**Finding the strain along [100] under uniaxial stress for a target mean nearest-neighbour distance in Si5Sn2C (Cmm2)**

Target: a mean nearest-neighbour distance of 2.1880 Å ± 0.0007 Å for Si5Sn2C (Cmm2), by adjusting the strain along [100] under uniaxial stress. Calculations: LDA, VASP. Runs are only possible at the settings -3, -2, -1 and 0 %.

A first run at -3 % yields 2.1738 Å. Stretching a crystal usually moves its atoms apart. With the value so far too low, the search continues at -2 %, which yields 2.1780 Å. From a linear estimate the target lies at about +0.4 %. Running at the nearest setting, 0 %, yields 2.1877 Å. The result lies within the tolerance, and the search ends after three runs.